## Searching crystals of space group Cm for a target minimum direct gap

The goal is a minimum direct gap of 0.553 eV, within 0.100 eV, among 11 crystals of space group Cm. Each candidate is calculated in turn, using PBEsol in the unnamed plane-wave code.

Each candidate's mean atomic mass is known beforehand and given below.

\begin{tabular}{lr}
\hline
candidate & mean atomic mass (u) \\
\hline
Y3Al2GaIn2N8 & 46 \\
Ga4SbP3 & 62 \\
Al2In3SbAs4 & 82 \\
NaLi2Sc3N3Cl3 & 27 \\
NbGa2SbO8 & 40 \\
Ga6As5P & 69 \\
Sc3AlInN5 & 35 \\
NbAl2SbO8 & 33 \\
ZnCd3HgSe5 & 100 \\
NbIn2SbO8 & 48 \\
CuCNO & 26 \\
\hline
\end{tabular}

Among crystals of space group Cm, a higher mean atomic mass has mostly gone with a smaller minimum direct gap in earlier results, and the search uses this as a guide.

First up is NaLi2Sc3N3Cl3: 3.519 eV.

With the result too high, we turn to ZnCd3HgSe5, which has a higher mean atomic mass (100 u). Result: 0.185 eV.

With the result too low, we turn to Ga6As5P, which has a lower mean atomic mass (69 u). Result: 0.616 eV.

That matches the target of 0.553 eV, and the search among crystals stops here.